**Selection of a crystal by density of states near the Fermi level among crystals of the CsCl type**

This section searches 10 crystals of the CsCl type for a density of states near the Fermi level of 0.47 states/eV per atom, within 0.03 states/eV per atom. Calculations are done individually with VASP, using PBE+D3(BJ). Values of volume per atom for each candidate, from earlier calculations, are listed below.

```
candidate  volume per atom (Å³)
LiAg                      14.61
SrMg                      34.89
SrHg                      30.68
ZnCu                      12.40
LuAu                      21.28
InCu                      16.98
LiLu                      22.69
LaZn                      25.37
CdAg                      18.42
BaZn                      32.49
```

Earlier results for crystals of the CsCl type show that those with a larger volume per atom mostly have a higher density of states near the Fermi level. This guides the choice of candidates.

1. The search starts with ZnCu, which gives 0.24 states/eV per atom.
2. The result falls short of the target. The next candidate has a larger volume per atom: CdAg (18.42 Å³), which gives 0.25 states/eV per atom.
3. Below target. Next is LaZn, with a larger volume per atom (25.37 Å³). Result: 1.01 states/eV per atom.
4. The linear estimate is a volume per atom of about 20.43 Å³. Among the candidates not yet calculated, LuAu is closest with 21.28 Å³. It gives 0.48 states/eV per atom.

This meets the target of 0.47 states/eV per atom, so the search ends with this crystal after four runs.